The search seeks, among 8 films with (110) faces, one with an electron affinity of 1.4 eV to within 0.1 eV, calculating each candidate in turn with PBEsol in VASP 6.6.1.

Earlier calculations give the following band gaps for the candidates.

```
candidate	crystal structure	film	band gap (eV)
BaCdTe2(110)	–	10 Å, Cd at the surface	0.4
NaLiCl2(110)	P4/mmm	10.7 Å	5.3
MgCdTe2(110)	I-42d	9.1 Å	2.0
BC2N(110)	P222_1	5.1 Å	1.4
RbI(110)	CsCl type	12.3 Å	3.2
LiAlH4(110)	P-43m	11.3 Å	3.6
Zn3Se2O(110)	–	12 Å, O at the surface	0.4
CaYAsS(110)	P4/mmm	8.5 Å	0.3
```

In earlier results for films with (110) faces, those with a larger band gap mostly showed a smaller electron affinity. Candidates are chosen with this in mind.

Starting with LiAlH4(110), the result is 3.4 eV. Too high, so the search turns to a larger band gap, choosing NaLiCl2(110) (5.3 eV), which gives 1.4 eV. This meets the target of 1.4 eV within the tolerance, so the crystal is the one looked for.